# Picking from sheets that contain selenium by electron affinity

Target electron affinity: 3.657 eV, within 0.060 eV. Candidates: 11 sheets that contain selenium. Calculated one by one, PBEsol+D3(BJ), GPAW. Structures were relaxed beforehand with a different method, r2SCAN+D3(BJ). Earlier calculations give the band gap of each candidate. They are listed below.

| candidate | form | band gap (eV) |
|---|---|---|
| Ga3InSe4 | 2 layers | 1.290 |
| BiSb3Se6 | single layer | 0.591 |
| SnSe2 | 4 layers | 0.652 |
| GaSe | single layer | 2.027 |
| Bi2Se3 | 3 layers | 0.464 |
| In2SeS | 2 layers | 1.185 |
| Sn3Se2S4 | single layer | 0.969 |
| Sn2Se3S | 2 layers | 0.728 |
| AlSe | 4 layers | 1.214 |
| InSe | 2 layers | 1.011 |
| GeAsSe | 3 layers | 1.671 |

We pick using a trend seen before in sheets that contain selenium. Those with a larger band gap mostly have a smaller electron affinity. The trend is not assumed beyond sheets that contain selenium.

SnSe2 first. Result: 5.337 eV. Over target, so larger band gap next. Candidate GeAsSe, band gap 1.671 eV. Result: 3.688 eV. This is the one. We stop here.